We look for a crystal with a volume per atom of 19.037 Å³, within 0.200 Å³, among 10 crystals of space group P2_1/m that contain sulfur. Each candidate is calculated separately with PBE, using VASP 6.6.1. The mean atomic mass of each candidate is known beforehand and appears in the table below.

```
candidate  mean atomic mass (u)
Cu2BiSbS4                 73.26
HfTiS4                    59.10
Pb2SeS                   131.36
Cd2SnS3                   73.28
Fe2SeS                    55.68
BaCSNCl                   46.17
Al6S7                     29.72
ZrTiS4                    44.56
LaAsS3                    62.00
Mo2SbS2                   75.56
```

Previous work on crystals of space group P2_1/m that contain sulfur indicates that a higher mean atomic mass usually accompanies a larger volume per atom. This relation helps decide which candidate to try next.

The first candidate is Cd2SnS3, and its volume per atom comes out as 22.172 Å³. As the result exceeds the target, we turn to a crystal with a lower mean atomic mass, namely BaCSNCl (46.17 u), which yields 24.273 Å³. The calculation for BaCSNCl did not follow the rule of thumb, as its result lies further from the target. The mean atomic mass is thus only a rough guide, and the search proceeds. To bring the value down toward the target, we move to a lower mean atomic mass with Al6S7, whose mean atomic mass is 29.72 u. Its result is 18.619 Å³. As the result falls short of the target, we turn to a crystal with a higher mean atomic mass, namely ZrTiS4 (44.56 u), which yields 19.226 Å³. Its result matches the target of 19.037 Å³ within the tolerance, so the search stops after four runs with this crystal.